### Finding the biaxial strain in the (0001) plane that gives MoSe2 (P6_3/mmc) a target mean nearest-neighbour distance

The target is a mean nearest-neighbour distance of 2.484 Å (within 0.001 Å) for MoSe2 (P6_3/mmc). Calculations with PET-OMAD-S+D3(BJ) in UPET locate the required biaxial strain in the (0001) plane. Runs are available at -3, -2, -1 and 0 % and at no intermediate values.

A first calculation at 0 % returns 2.501 Å. At this stage the result is too high. It is known that stretching a crystal usually moves its atoms apart. The search therefore moves to -2 %, which yields 2.489 Å. Following a straight line through the latest pair of runs points to roughly -2.8 %. The calculation at -3 % returns 2.484 Å. This value is within the tolerance, and the search stops here after three runs.